Mo (bcc): setting the density by strain along [001] under uniaxial stress

This section looks for the strain along [001] under uniaxial stress that brings the density of Mo (bcc) to 10.04 g/cm³ within 0.01 g/cm³. Each run is an r2SCAN calculation in VASP. Runs can only be done at the following settings: -2.4, -1.2, 0, +1.2 and +2.4 %.

Starting at +1.2 %, we obtain 10.10 g/cm³.

The result so far is too high. Since stretching a crystal usually lowers its density, the next run uses +2.4 %, which gives 10.03 g/cm³.

That falls within the tolerance, so the search is finished.

Between the runs, an interpolation puts exactly 10.04 g/cm³ at roughly +2.23 %.